Here the question is at what biaxial strain in its plane the band gap of PtSn2Se5S (single layer) comes to 0.986 eV within 0.009 eV, and it is answered by LDA calculations run in GPAW. Structural relaxation had been carried out separately with PBEsol, prior to the calculations reported here. Only the settings 0, +1.5, +3 and +4.5 % were accessible in the calculations.

The search begins at 0 %, where the result is 0.902 eV. Here the opening run sat at a limit of the range and came out too low. The search therefore turns to the remaining side, where +3 % gives 1.054 eV. Joining the last two runs by a straight line gives an estimate of about +1.7 %, and the closest setting that can be used, +1.5 %, gives 0.981 eV. The result meets the target of 0.986 eV within the tolerance, which ends the search.